**Adjusting the strain along [1-100] under uniaxial stress to set the volume per atom of SiC (P3m1)**

The question was at which strain along [1-100] under uniaxial stress the volume per atom of SiC (P3m1) would reach 10.063 Å³, within 0.010 Å³. Calculations with LDA in GPAW were used to answer it. Calculations could be performed at -2, -1, 0, +1 and +2 %, and at these settings alone.

The first run, at 0 %, gave 10.204 Å³. Because stretching a crystal usually gives it more volume, and the value up to this point was too high, −2 % was taken as the next setting. It yielded 10.066 Å³. This result met the target of 10.063 Å³ within the tolerance, which ended the search after two runs.